The question is which biaxial strain in the (0001) plane gives PdPt (R-3m) a density of states near the Fermi level of 1.817 states/eV per atom, with a tolerance of 0.009 states/eV per atom. Runs with PBEsol in GPAW settle it. The calculations cover only the settings -3, -2, -1 and 0 %.

We begin at -3 % and obtain 1.673 states/eV per atom.
An extreme setting starts the search, and its result falls short of the target. This leaves candidates on one side only. Among them, -1 % comes next and gives 1.819 states/eV per atom.
The result is close enough to the target of 1.817 states/eV per atom, so no further run is needed.
To reach exactly 1.817 states/eV per atom, interpolation between the runs suggests about -1.03 %.